Candidates among crystals of space group I4/mmm for a required density

Among 16 crystals of space group I4/mmm, the one with a density of 13.38 g/cm³, within 0.40 g/cm³, was sought. The density was calculated for one candidate at a time with LAK in VASP. The following table gives the known mean atomic mass of every candidate.

```
candidate	mean atomic mass (u)
TiH2	16.63
Pt2Si	139.41
K2CaH4	17.47
Al3W2	89.73
HfCr2N3	54.08
Sc2TeO2	49.90
AlAu2	140.31
NbGe2	79.39
W3Mo2	148.68
NbPd3	103.04
CrN	33.00
Y2Sc2GaN5	40.75
SrPd2As2	90.06
AlCu2	51.36
VNi3	56.76
Sr2HfO4	59.68
```

Earlier results for crystals of space group I4/mmm show that those with a higher mean atomic mass mostly have a higher density. This relation was used to guide the choice of candidates.

For Sc2TeO2, the first candidate, the calculation gave 4.93 g/cm³. A crystal with a higher mean atomic mass was needed after this low value, and AlAu2, at 140.31 u, was calculated, giving 13.55 g/cm³. With this, the sought crystal was found after two runs in total.